This section describes a search among 11 crystals that contain aluminium for a formation energy of -0.1955 eV/atom, within a tolerance of 0.0300 eV/atom. Each candidate was calculated in turn with PBE as implemented in VASP. The following table lists the volume per atom of each candidate, taken from earlier calculations.

```
candidate,volume per atom (Å³)
Al3InSb3As (R3m),29.9
HoAl9Fe2 (P6/mmm),16.4
GaAlAs2 (Pmn2_1),23.7
Cr6Al3Ga2 (P6_3mc),14.2
TiAlPdAs (Pmn2_1),17.1
Zr2AlCo12Sn11 (P-6m2),16.0
Al2SbAs (Pmn2_1),26.7
Al5In2BN8 (P3m1),11.3
Al3RhRu2 (P-3m1),13.5
TaNbAl2O8 (I-4),9.8
Ti3Nb3Al2C4 (P3m1),13.1
```

Among crystals that contain aluminium, a larger volume per atom mostly goes with a higher formation energy, according to earlier results. This guides which candidate to try next.

1. For the first candidate, GaAlAs2, the calculation yields a formation energy of -0.4155 eV/atom.
2. This is below the target, so we turned to Al2SbAs, whose volume per atom of 26.7 Å³ is larger. Its result is -0.3038 eV/atom.
3. The linear estimate based on the last two results is a volume per atom of about 29.6 Å³. We therefore calculated Al3InSb3As, whose volume per atom of 29.9 Å³ is the closest among those left, and obtained -0.1929 eV/atom.

This crystal therefore meets the requirement, and no further candidates need to be calculated.